Sought: one of 8 crystals of space group C2/m with a density of states near the Fermi level of 0.983 states/eV per atom, within 0.020 states/eV per atom. Candidates are calculated one at a time with PBE in the unnamed code. Before these calculations, each structure was relaxed with PBEsol.

For all candidates the mean atomic mass is known and listed below.

```
candidate,mean atomic mass (u)
TaNbV2C4,52.97
TaV2MoC4,53.35
TaV2CrC4,47.86
TiTaV2C4,47.34
Fe5Ni2,56.66
Fe5Co2,56.73
TaV2WC4,64.34
Fe5Pt2,95.63
```

The choice is guided by earlier results for crystals of space group C2/m: a higher mean atomic mass usually comes with a higher density of states near the Fermi level.

The search starts with Fe5Co2, which gives 0.673 states/eV per atom. The value lies below the target, so TaV2WC4 is chosen for its higher mean atomic mass, 64.34 u. It yields 0.438 states/eV per atom. TaV2WC4 gives a result further from the target, contrary to the rule of thumb. So more than mean atomic mass matters. Since the result is too low, the next candidate has a higher mean atomic mass. This is Fe5Pt2, with 95.63 u. Its result: 0.970 states/eV per atom. Fe5Pt2 meets the target with 0.970 states/eV per atom, after three runs.